# Picking a crystal by its effective hole mass among crystals of four elements

We search 13 crystals of four elements for an effective hole mass of 1.4 mₑ, within 0.1 mₑ, calculating one candidate after another with PBEsol in VASP. Earlier calculations give the band gap of each candidate. The table below lists them.

| candidate | band gap (eV) |
|---|---|
| Mg6TeSeS4 (R3) | 2.559 |
| Mg2Zn2CdTe5 (I-4m2) | 1.333 |
| La3Ti2N3O4 (I-4m2) | 0.930 |
| CaMo2PbO8 (I-4) | 2.633 |
| Al10Sb3As2P5 (Pm) | 0.556 |
| NaAl2AgSe4 (I-4) | 1.641 |
| SnPbCl2O (Pmmn) | 1.580 |
| SrAgSCl (P4/nmm) | 1.248 |
| TaCoSn2O6 (Fm-3m) | 0.568 |
| Sc2Al2GaSb5 (Cc) | 0.716 |
| ScTlSeS (P2/m) | 0.310 |
| Ba4BiPO (I4mm) | 0.467 |
| SnPbBi2O6 (Pmm2) | 0.654 |

In earlier results for crystals of four elements, the effective hole mass was mostly larger where the band gap was larger. This tells us which candidate to try next.

For SnPbBi2O6, the first candidate, the effective hole mass is 1.0 mₑ.

Too low. We move to a larger band gap and take SrAgSCl, with 1.248 eV, which gives 0.8 mₑ.

SrAgSCl went the wrong way despite its band gap. So band gap alone does not decide it, and the search goes on. Since that is too low, we choose CaMo2PbO8, with a larger band gap of 2.633 eV, and obtain 1.8 mₑ.

That is too high, so the next pick has a smaller band gap: NaAl2AgSe4, at 1.641 eV. It gives 1.4 mₑ.

That matches the target 1.4 mₑ within the tolerance, so this is the crystal we wanted.